Here I determine, with PBEsol calculations in VASP 6.6.1, the thickness of a film with (001) faces at which TiO2 (Pnma) has an electron affinity of 4.215 eV within 0.010 eV. I could only run the calculations at 4.5, 9, 13.5 and 18.1 Å.

My first run is at 18.1 Å and yields 3.993 eV. The first run uses the setting at one end of the range and gives a value that is too low. Only settings on one side remain, so 9 Å comes next. It gives 4.027 eV.

The last step helped but not enough, so I go on to 4.5 Å, which gives 4.208 eV. The run at 4.5 Å gives 4.208 eV and meets the target of 4.215 eV, after three runs in all.